# Selection by formation energy from crystals that contain silver

I ask which of 12 crystals that contain silver has a formation energy of −0.3492 eV/atom, within 0.0200 eV/atom, and calculate the formation energy for one candidate at a time with PBEsol in the unnamed code.

I list the candidates with their mean atomic mass, which is known in advance.

```
candidate   structure  mean atomic mass (u)
AlAgS2             Pm                    50
Cs2AgPdF6       Fm-3m                    59
TaAgW2           Cmm2                   164
SrCd2Ag        P4/mmm                   105
Ag2SeBr6        Fm-3m                    86
LiAgAuSn        F-43m                   108
AlGa2Ag3S6       P31m                    57
ScZrAgHg5        Amm2                   156
NaAgSe         P4/nmm                    70
Ag3PS4          I-42m                    60
InAgSeS          R-3m                    83
Zr3Ag3Au2        Pmm2                   124
```

Earlier results for crystals that contain silver show that those with a higher mean atomic mass mostly have a higher formation energy, and I use this to guide the choice.

Beginning with NaAgSe, I get −0.5993 eV/atom. To bring the value up I take Ag2SeBr6, whose mean atomic mass of 86 u is higher. It yields −0.0778 eV/atom. The linear estimate through the last two points is a mean atomic mass of 78 u. The nearest candidate still open is InAgSeS, with 83 u. The result is −0.3522 eV/atom. With this result the crystal matches the target, and I stop.